For MoAsBr (R3m), we search for the pressure that gives a lattice parameter a of 3.237 Å, with a tolerance of 0.001 Å. The calculations use PBE+D3(BJ) in GPAW. The available settings are 0, 0.5, 1 and 2 GPa. Nothing in between can be computed.

Our starting point is 0.5 GPa, with a result of 3.254 Å.

We know that pressure usually shortens the lattice parameters. With the current value too high, that points towards 2 GPa, and the run there gives 3.237 Å.

This value is close enough to the target, and we stop after two runs.